**Tuning the Young's modulus of NaBr (rock salt) by share of Na replaced by Li**

The aim is to find the share of Na replaced by Li that brings the Young's modulus of NaBr (rock salt) to 47.6 GPa, to within 0.8 GPa. Calculations use PBEsol in VASP 6.6.1. Only the settings 0, 25, 75 and 100 % are available for runs.

At 25 %, the first result is 33.3 GPa.
Since the result falls short and a single run cannot show the direction, we probe 0 %. The result is 30.8 GPa.
The result moved away from the target. Going the other way, 100 % gives 47.1 GPa.
The target of 47.6 GPa is thus met within the tolerance after three runs.